This memo sets out a search for the pressure giving Ga2O3 (Ia-3) a lattice parameter a of 9.1450 Å within 0.0200 Å, using GFN1-xTB calculations in tblite 0.8.0. Calculations can only be run at the following settings: 0, 5, 10 and 20 GPa.

A first calculation at 5 GPa yields 9.4110 Å.

The value so far is too high. Since pressure usually shortens the lattice parameters, the next setting is 10 GPa, on the side this indicates. It gives 9.3140 Å.

A straight line through the last two runs reaches the target at about 18.7 GPa. The nearest available setting is 20 GPa, which gives 9.1564 Å.

This is within tolerance of the target, so the search ends after three runs.